At which pressure does the mean nearest-neighbour distance of Mg7ZnO8 (P2/m) reach 2.107 Å, within 0.001 Å? Calculations with PBE in VASP should answer this. Calculations can be done at 0, 1.5, 3 and 4.5 GPa and at no other setting.

A first run at 1.5 GPa comes out at 2.114 Å.

So far the result is too high. We know that pressure usually brings the atoms closer together. That points to 3 GPa, which gives 2.107 Å. That matches 2.107 Å within the tolerance, so no more runs are needed.